### Target minimum direct gap of WMoSe2S2 (single layer) by varying the biaxial strain in its plane

At which biaxial strain in its plane does the minimum direct gap of WMoSe2S2 (single layer) reach 1.85 eV, within 0.04 eV? Calculations with HSE06 in VASP 6.6.1 answer this. Prior to these runs, each structure was relaxed with PBE. We can run at 0, +0.8, +1.6 and +3.2 % and at no other setting.

The run at +1.6 % comes first and gives 1.96 eV. Since the value is too high and one run leaves the direction open, we test +0.8 % and get 2.06 eV.

A straight line through the last two runs reaches the target near +2.48 %. The nearest available setting, +3.2 %, gives 1.77 eV. No setting meets the target. +1.6 % and +3.2 % are neighbouring settings whose results bracket 1.85 eV, but neither is within tolerance. The closest is +3.2 %, with 1.77 eV, and a straight line between the two reaches the target at about +2.53 %.